For CaAl2 (cubic Laves), the pressure is changed until the volume per atom comes to 20.78 Å³, within 0.03 Å³. Method: PBEsol. Program: VASP. Runs are available only at 0, 0.5, 1 and 2 GPa.

The search starts at 0 GPa. The result is 20.93 Å³. The value so far is too high. Since pressure lowers the volume per atom, the next setting is 1 GPa. It gives 20.59 Å³. The last two runs, joined by a straight line, point to about 0.44 GPa. The closest available setting is 0.5 GPa, which gives 20.76 Å³. That is close enough to 20.78 Å³. Search done after three runs.